This search examines 12 crystals that contain nitrogen for a density of 4.275 g/cm³, with a tolerance of 0.300 g/cm³. Each candidate is calculated individually with PBEsol, using the unnamed code.

The candidates are listed below together with their mean atomic mass, which is known beforehand.

<table>
<tr><th>candidate</th><th>mean atomic mass (u)</th></tr>
<tr><td>CrW2MoN4 (Cm)</td><td>71</td></tr>
<tr><td>Sc2AlN3 (P4/mmm)</td><td>26</td></tr>
<tr><td>Nb4MoCN4 (P3m1)</td><td>54</td></tr>
<tr><td>AlGa7N8 (P-4m2)</td><td>39</td></tr>
<tr><td>Zr2N (CdI2 type)</td><td>65</td></tr>
<tr><td>Ga5AsP3N (R3m)</td><td>53</td></tr>
<tr><td>Ta3MoN4 (P-6m2)</td><td>87</td></tr>
<tr><td>Sc2GaN3 (P-6m2)</td><td>34</td></tr>
<tr><td>TiV2N (P4/nmm)</td><td>41</td></tr>
<tr><td>HfGeN2 (P-6m2)</td><td>70</td></tr>
<tr><td>CuAgN (Cmce)</td><td>62</td></tr>
<tr><td>ZrSn2N4 (Pm)</td><td>55</td></tr>
</table>

For crystals that contain nitrogen, earlier results indicate that the density is mostly higher where the mean atomic mass is higher. This trend is used to choose the next candidate.

The first candidate is ZrSn2N4, with a calculated density of 5.593 g/cm³. As the result exceeds the target, the next candidate should have a lower mean atomic mass. Ga5AsP3N, at 53 u, is chosen and yields 4.684 g/cm³. Since the result is too high, the search moves to a lower mean atomic mass. The candidate TiV2N, whose mean atomic mass is 41 u, gives 5.973 g/cm³. The value obtained for TiV2N runs counter to the rule of thumb and lies further from the target. Other influences besides the mean atomic mass are thus at work, and the search goes on. As the result exceeds the target, the next candidate should have a lower mean atomic mass. Sc2GaN3, at 34 u, is chosen and yields 4.484 g/cm³. Accordingly, this is the crystal sought, and the search is concluded.